Search among crystals of space group P31m that contain oxygen for a target density

We look for a crystal among 8 crystals of space group P31m that contain oxygen with a density of 6.2 g/cm³, to within 0.1 g/cm³. Each run covers one candidate, with PBEsol in Quantum ESPRESSO. Each candidate's mean atomic mass is known beforehand:

\begin{tabular}{lr}
\hline
candidate & mean atomic mass (u) \\
\hline
MgCd5O6 & 56.9 \\
Zn2CdO3 & 48.5 \\
Cd5CuO6 & 60.1 \\
Na6S5O & 26.2 \\
Mg5ZnO6 & 23.6 \\
MgZn2O3 & 33.8 \\
MgZn5O6 & 37.3 \\
Cd5SnO6 & 64.7 \\
\hline
\end{tabular}

For crystals of space group P31m that contain oxygen, earlier results link a higher mean atomic mass mostly to a higher density. The next candidate is chosen accordingly. The first calculation, for Cd5CuO6, gives 6.6 g/cm³. Above target. The next candidate, MgCd5O6, has a lower mean atomic mass of 56.9 u and gives 6.2 g/cm³. This is the crystal that was looked for, and the search ends.